Among 11 crystals that contain iodine, we look for one with a Young's modulus of 27.4 GPa within 2.0 GPa, calculating the Young's modulus with PBE+D3(BJ) in VASP for one candidate at a time.

The table below collects the mean nearest-neighbour distance of every candidate from earlier calculations.

```
candidate	structure	mean nearest-neighbour distance (Å)
TiPI	P3m1	2.557
Sb2I3Cl3	P31m	2.823
Zn2IN	P3m1	2.148
MgI2	R-3m	2.911
Pb2I3Br	P3m1	3.178
CsI	CsCl type	3.954
Mg4I7Br	P3m1	2.843
Zr3HfP4I4	P3m1	2.682
SnPb3I8	P2/m	3.219
ZrPI	P3m1	2.694
CdI2	R-3m	3.001
```

Earlier results for crystals that contain iodine show that those with a larger mean nearest-neighbour distance mostly have a lower Young's modulus. This guides the choice of candidates.

We calculate Pb2I3Br first and obtain 16.9 GPa.

To bring the result up, we take a crystal with a smaller mean nearest-neighbour distance, namely CdI2 at 3.001 Å. Its result is 23.9 GPa.

From a linear estimate through the last two results, the target lies at a mean nearest-neighbour distance of about 2.912 Å. The closest remaining crystal, MgI2 (2.911 Å), gives 26.1 GPa.

With this value within the tolerance, the search has found its crystal after three runs.